Tuning the minimum optical phonon frequency of TaNb3P4 (C2) through the biaxial strain in the (001) plane

The task was to set the biaxial strain in the (001) plane so that TaNb3P4 (C2) had a minimum optical phonon frequency of 136 cm⁻¹, within 1 cm⁻¹. Calculations with PBEsol in the unnamed plane-wave code answered it. Runs were possible only at -3, -1.5, 0, +1.5 and +3 %.

The first run was at 0 %. It gave 141 cm⁻¹. The value lay above the target. One run could not tell us which way to move. At −1.5 %, we got 143 cm⁻¹.

Fitting a straight line to the last two points gave about +3.8 %. At +3 %, the nearest available setting, the value was 135 cm⁻¹. The result was close enough to the target of 136 cm⁻¹. The search ended after three runs.